**Which biaxial strain in its plane gives HfSeO (single layer) the wanted maximum zone-centre phonon frequency without LO shift**

Finding the biaxial strain in its plane at which the maximum zone-centre phonon frequency without LO shift of HfSeO (single layer) is 444.9 cm⁻¹, within 1.0 cm⁻¹, took several r2SCAN calculations in VASP 6.6.1, which I describe below. Runs are possible only at 0, +0.5, +1 and +2 %, so that is the set of settings to choose from.

My starting point was 0 %, and the result there was 464.5 cm⁻¹. With the first run at the very end of the range and its value too high, there was just one direction left to go. +1 % came next and gave 455.0 cm⁻¹.

Drawing a straight line through the last two results puts the target at roughly +2.06 %. The closest setting I could use was +2 %, and there the result was 445.0 cm⁻¹. This run, at +2 %, gave 445.0 cm⁻¹, which is close enough to 444.9 cm⁻¹, and so three runs were enough.